**A wanted transverse speed of sound among crystals that contain carbon**

Among 13 crystals that contain carbon, which one comes to a transverse speed of sound of 4.01 km/s, within 0.06 km/s? To find out, PET-OMat-S calculations are run in UPET 0.3.1, one crystal at a time. The table below collects the volume per atom for every candidate, as found in earlier calculations.

| candidate | volume per atom (Å³) |
|---|---|
| HfSiC2 (R3m) | 13.342 |
| NbAl3C4 (Cmmm) | 10.241 |
| ZrTaC2 (P-3m1) | 12.075 |
| TaNbC2 (Pmm2) | 11.677 |
| Ge12SnC3 (Pm) | 19.553 |
| Hf3V2CN4 (R-3m) | 10.676 |
| Hf8C5N (C222) | 14.103 |
| Ta4CN (P2_1/m) | 13.727 |
| ZrV2C (Cmcm) | 12.941 |
| Ta4NbC4 (I4/m) | 12.332 |
| Ti3Ta5C4 (P3m1) | 13.510 |
| TaWCN (P4/mmm) | 10.739 |
| TiW2CN2 (Amm2) | 10.298 |

To choose among the candidates, we use what earlier results show for crystals that contain carbon: a larger volume per atom mostly comes with a lower transverse speed of sound. The search begins with TaNbC2, whose transverse speed of sound is 3.12 km/s. Too low, so a smaller volume per atom is wanted next. NbAl3C4, with 10.241 Å³, gives 4.96 km/s. From the last two results, a straight line meets the target at a volume per atom of roughly 10.982 Å³. Among those left, TaWCN is nearest with 10.739 Å³, and its result is 2.82 km/s. The value falls short, so the next choice is TiW2CN2, with a smaller volume per atom of 10.298 Å³. It comes out at 3.97 km/s. This crystal is the one that was looked for, so the search stops here.